Searching among crystals that contain yttrium for a particular band gap

Which of 12 crystals that contain yttrium has a band gap of 2.75 eV, within 0.10 eV? I calculated the band gap with PBEsol in PySCF, one candidate at a time. The atomic positions and cells had been relaxed with PBE before I ran these calculations.

Here is the mean atomic mass of each candidate, known in advance:

```
candidate,structure,mean atomic mass (u)
YSc2InN4,Cmmm,43.7
GdY2SbC,P4/mmm,93.8
YAlO3,cubic perovskite,32.8
YScInN3,P3m1,48.5
YScAl2O6,P-3m1,28.4
La2LuYO6,P3m1,63.8
YSc2N3,P-3m1,36.8
YSc2GaN4,P4/mmm,38.1
La2YScO6,P3m1,50.8
YZn,CsCl type,77.1
ErY,WC type,128.1
Y3SbC,Pm-3m,80.1
```

For crystals that contain yttrium, earlier results show a clear tendency: a higher mean atomic mass mostly comes with a smaller band gap. I let this guide the choice. The first candidate is YZn, and its band gap comes out as 0.00 eV. The result is below the target, so I picked YScAl2O6, whose mean atomic mass is lower at 28.4 u. It gives 3.70 eV. Drawing a straight line through the last two results, I expect the target near a mean atomic mass of 40.9 u. The closest candidate left is YSc2GaN4, at 38.1 u, which gives 0.20 eV. The linear estimate from the last two results is a mean atomic mass of about 31.0 u. YAlO3, with 32.8 u, is nearest among those left and gives 2.77 eV. This crystal fits the target of 2.75 eV, and I stopped there after four runs.